Calculations with PBE in the unnamed code are used to identify, among 10 crystals that contain selenium, a crystal with a density of 4.53 g/cm³, within 0.10 g/cm³. Candidates are taken one at a time.

The mean atomic mass of each candidate is already known and is listed below.

| candidate | structure | mean atomic mass (u) |
|---|---|---|
| Al2BSe | P-3m1 | 35.94 |
| PdPtSe2 | P4_2/m | 114.86 |
| ZrNbSe3 | P-6m2 | 84.21 |
| Mg3SeS2 | Fmmm | 36.00 |
| ZnBe3Se4 | Pmm2 | 51.04 |
| PbSe3 | Cu3Au type | 111.03 |
| ZnBe3Se4 | P-43m | 51.04 |
| Sn4Se3 | R-3m | 101.68 |
| Si4Se3 | C2/m | 49.89 |
| InSe | P6/mmm | 96.90 |

The choice was guided by a trend found in earlier results for crystals that contain selenium: where the mean atomic mass is higher, the density is mostly higher as well.

The first calculation, for InSe, yields a density of 5.72 g/cm³.

To lower the result, a candidate with a lower mean atomic mass is selected: ZrNbSe3 (84.21 u), giving 5.56 g/cm³.

This result is too high, so a crystal with a lower mean atomic mass is taken next: ZnBe3Se4 (Pmm2), with 51.04 u. It gives 4.51 g/cm³.

The calculation for ZnBe3Se4 (Pmm2) gives 4.51 g/cm³, within the tolerance of the target. In total, three runs were made.